The question considered is which of 9 crystals that contain nitrogen reaches an effective hole mass of 0.62 mₑ, with a tolerance of 0.01 mₑ. The effective hole mass is computed candidate by candidate, with SCAN in VASP. Prior to these calculations, all structures had been relaxed using PBEsol.

Earlier calculations give the following values of minimum direct gap for the candidates.

| candidate | minimum direct gap (eV) |
|---|---|
| B7As2P3N2 (Imm2) | 0.33 |
| YScGaN3 (P3m1) | 2.23 |
| YAlN2 (R-3m) | 2.55 |
| Sc3Ga2N5 (R-3m) | 2.02 |
| Sc3InN4 (I4/mmm) | 1.09 |
| Sc3Al2N5 (R-3m) | 1.95 |
| Al2GaBN4 (P3m1) | 3.94 |
| AlBAsN (R3m) | 1.01 |
| Y2ScGaN4 (R3m) | 1.79 |

In earlier results for crystals that contain nitrogen, the effective hole mass was mostly larger when the minimum direct gap was larger. This tendency is used to select among the candidates.

Sc3Al2N5 is taken first. Its effective hole mass comes out as 0.46 mₑ. This result is too low. A crystal with a larger minimum direct gap is therefore next. This is YAlN2, with a minimum direct gap of 2.55 eV. It gives 0.47 mₑ. Since the result is below target, Al2GaBN4 is chosen for its larger minimum direct gap of 3.94 eV. It gives 0.75 mₑ. The search closes here without a result. According to the results collected and the rule used to guide the search, a crystal meeting the aim would have a minimum direct gap from 2.55 eV to 3.94 eV, and no untried candidate lies in this range. The closest approach, 0.75 mₑ, belongs to Al2GaBN4.